One candidate at a time, PBE+D4 calculations in CP2K give the formation energy of 12 crystals that contain calcium until one reaches −2.0860 eV/atom, within 0.0700 eV/atom.

Each candidate comes with a known mean atomic mass, as follows:

| candidate | structure | mean atomic mass (u) |
|---|---|---|
| CaCuSO | Pmmm | 37.9 |
| CaZn5 | F-43m | 61.2 |
| CaCuSeO | Pmmm | 49.6 |
| CaCdCl4 | P2/m | 49.0 |
| CaIn2BiP | P6_3mc | 101.9 |
| CaSO4 | F-43m | 22.7 |
| Rb2CaH2Cl2 | P4/mmm | 40.6 |
| NaCaIn3P4 | P-43m | 59.0 |
| CaHg5 | F-43m | 173.8 |
| BaCa2BiN | P4/mmm | 88.1 |
| CaGa5 | F-43m | 64.8 |
| Ba2CaBiN | P4/mmm | 107.5 |

Earlier results for crystals that contain calcium show that a higher mean atomic mass mostly goes with a higher formation energy. This guides the choice. To begin, CaZn5 was calculated. It gives −0.0737 eV/atom. The last result is above the target, so the search moves to a lower mean atomic mass. CaSO4, with 22.7 u, gives −2.0400 eV/atom. The search ends here, after two runs. This crystal is the one sought.